### Screening crystals that contain boron for a set band gap

Using HSE06@PBE in GPAW, we calculate the band gap of 13 crystals that contain boron, one at a time, until we find one at 5.47 eV within 0.20 eV. All calculations start from crystal structures relaxed with r2SCAN+rVV10. We already know the mean atomic mass of all candidates, as the following table shows.

```
candidate    structure  mean atomic mass (u)
AlBN2             C2/m                 16.45
AlBN2             Pmm2                 16.45
AlBN2             Amm2                 16.45
B2PN             P-6m2                 16.65
InB2N3            Fmm2                 29.74
BN                 R3m                 12.41
Al3B5P2N6         P3m1                 17.56
InB2N3            Cmcm                 29.74
AlBN2            P-6m2                 16.45
BN         zinc blende                 12.41
AlB3N4            Imm2                 14.43
AlB2N3              Cm                 15.10
B2Se3             R-3c                 51.71
```

Earlier results for crystals that contain boron show that those with a higher mean atomic mass mostly have a smaller band gap. We use this to guide the choice among the candidates. Our first calculation is for AlBN2 (Amm2), with a result of 4.34 eV. The value lies below the target, so we turn to BN (R3m), whose mean atomic mass of 12.41 u is lower. It comes out at 5.42 eV. This is the crystal that meets the target, found after two runs.